### Searching crystals that contain cobalt for a desired density

We searched 12 crystals that contain cobalt for a density of 12.2 g/cm³ (within 0.2 g/cm³). The density of each candidate was computed in turn with PBE in the unnamed code.

We start from the mean atomic mass, known in advance for all candidates:

| candidate | structure | mean atomic mass (u) |
|---|---|---|
| CoNiCuRh | Cm | 71.0 |
| VCo4Ni3Si4 | Pm | 47.9 |
| GaTlFe2Co4 | R-3m | 77.7 |
| Fe2CoNi | Amm2 | 57.3 |
| Co4C | Pm-3m | 49.5 |
| YGa5Co | P4/mmm | 70.9 |
| CoSb2O4 | P4_2/mbc | 52.3 |
| Co5NiRu | Cm | 64.9 |
| CoNiPt2Si4 | Pm | 77.5 |
| CoNiAsP | P-3m1 | 55.9 |
| AlCo8W3 | R3m | 87.5 |
| Co2Au | I4/mmm | 104.9 |

For crystals that contain cobalt, earlier results indicate that the density is mostly higher where the mean atomic mass is higher. We rely on this when choosing candidates.

Calculating CoNiAsP first, we find a density of 7.0 g/cm³. The result falls short of the target, which points to a higher mean atomic mass. We therefore take AlCo8W3 (87.5 u) and obtain 12.1 g/cm³. This is within the tolerance of the target value, so this crystal is the one we were looking for, found after two runs.